Identifying, among crystals that contain nitrogen, a crystal with a specified minimum direct gap

To find a crystal with a minimum direct gap of 2.574 eV, within 0.200 eV, among 16 crystals that contain nitrogen, the candidates are calculated successively with BLYP in VASP 6.6.1. The mean atomic mass of each candidate, already known, is listed in the following table.

```json
[
  {"candidate": "B2PN (P3m1)", "mean atomic mass (u)": 16.65},
  {"candidate": "ZrCdN2 (P3m1)", "mean atomic mass (u)": 57.91},
  {"candidate": "MgCN2 (R-3m)", "mean atomic mass (u)": 16.08},
  {"candidate": "YScAlN3 (Imm2)", "mean atomic mass (u)": 33.81},
  {"candidate": "AlN (wurtzite)", "mean atomic mass (u)": 20.49},
  {"candidate": "Al4CN2O (I-42m)", "mean atomic mass (u)": 20.49},
  {"candidate": "Sc4InN5 (I4/mmm)", "mean atomic mass (u)": 36.47},
  {"candidate": "CuBC4N4 (P-43m)", "mean atomic mass (u)": 17.84},
  {"candidate": "BN (zinc blende)", "mean atomic mass (u)": 12.41},
  {"candidate": "GaAlN2 (P3m1)", "mean atomic mass (u)": 31.18},
  {"candidate": "Al2GaN3 (P-3m1)", "mean atomic mass (u)": 27.62},
  {"candidate": "ZrZnN2 (P3m1)", "mean atomic mass (u)": 46.15},
  {"candidate": "Sc3AlN4 (P4/mmm)", "mean atomic mass (u)": 27.23},
  {"candidate": "Zr3Si3N8 (R-3m)", "mean atomic mass (u)": 33.57},
  {"candidate": "Zr3Hf3N8 (R-3m)", "mean atomic mass (u)": 65.80},
  {"candidate": "MgZrN2 (P3m1)", "mean atomic mass (u)": 35.89}
]
```

Earlier results for crystals that contain nitrogen show that those with a higher mean atomic mass mostly have a smaller minimum direct gap, and this guides the choice of candidates.

For BN, the first candidate, the calculation yields 8.807 eV.

This result is too high, so a crystal with a higher mean atomic mass is taken next: ZrCdN2, with a mean atomic mass of 57.91 u. It gives 1.102 eV.

A straight line through the last two results places the target at a mean atomic mass of about 49.22 u. Of the remaining candidates, ZrZnN2 comes closest, with 46.15 u, and gives 2.501 eV.

This identifies the crystal sought, and the search concludes after three runs.